A screen of films with (10-10) faces for a chosen surface energy

Among 14 films with (10-10) faces, we look for one whose surface energy comes to 0.49 J/m², with a tolerance of 0.10 J/m². We compute the surface energy candidate by candidate, using PBEsol in GPAW.

Earlier calculations supply the mean nearest-neighbour distance for all candidates, and I list them here.

| candidate | crystal structure | film | mean nearest-neighbour distance (Å) |
|---|---|---|---|
| Ta2NbC3(10-10) | P-3m1 | 10.9 Å | 2.113 |
| AlCo(10-10) | R-3m | 5.4 Å | 2.377 |
| WN(10-10) | NiAs type | 4.9 Å | 2.105 |
| ZnTe(10-10) | P6_3mc | 7.4 Å | 2.544 |
| TaNb2N3(10-10) | R32 | 8.8 Å | 2.139 |
| Ag2F(10-10) | CdI2 type | 7.6 Å | 2.349 |
| K2HgAs(10-10) | P6_3/mmc | 9.0 Å | 3.090 |
| VPtSi(10-10) | P6_3/mmc | 10.9 Å | 2.417 |
| AlP(10-10) | wurtzite | 6.7 Å | 2.307 |
| Ta2NbP3(10-10) | P-62m | 19.7 Å | 2.501 |
| CsCdBr3(10-10) | P6_3/mmc | 6.6 Å | 2.920 |
| CdPb2SeS2(10-10) | P-3m1 | 3.6 Å | 2.590 |
| CdS(10-10) | NiAs type | 13.2 Å | 2.672 |
| Ti2Ga(10-10) | P6_3/mmc | 7.8 Å | 2.577 |

Earlier results show a trend for films with (10-10) faces. When their mean nearest-neighbour distance is larger, their surface energy is mostly lower, so I let this guide the choice.

We start with VPtSi(10-10), whose surface energy comes out at 1.90 J/m².

This is above the target, so we pick a crystal with a larger mean nearest-neighbour distance next: CdS(10-10), with a mean nearest-neighbour distance of 2.672 Å. It gives 0.56 J/m².

This matches 0.49 J/m² within the tolerance, so the search ends here after two runs.